Target: volume per atom of 42.5 Å³ (tolerance 1.0 Å³). Candidates: 11 crystals that contain lead. Method: PBE, VASP, one candidate per run. Mean atomic mass is already known for each candidate:

| candidate | mean atomic mass (u) |
|---|---|
| Tb3YPb (P-62m) | 155 |
| PbO2 (Pbcn) | 80 |
| HfPb3 (Cu3Au type) | 200 |
| PbSe (P6_3mc) | 143 |
| Zr2Pb2O3 (I4/mmm) | 92 |
| ScPb (P-1) | 126 |
| PbTe (zinc blende) | 167 |
| AgPbCl3 (Cmmm) | 84 |
| Pd3PbC (Pm-3m) | 108 |
| Zr2PbO (P4/nmm) | 101 |
| Pb4Te3Se (I4/mmm) | 161 |

Trend used for selection, valid for crystals that contain lead: a higher mean atomic mass usually goes with a larger volume per atom, according to earlier results. First calculated: Zr2Pb2O3, with a volume per atom of 17.1 Å³. The result falls short of the target. The next choice, PbTe, has a higher mean atomic mass of 167 u and gives 49.3 Å³. Linear estimate from the last two results: mean atomic mass ≈ 151 u. Nearest remaining candidate: Tb3YPb (155 u), result 42.9 Å³. The result matches 42.5 Å³, so this crystal is the one sought. The search ends after three runs.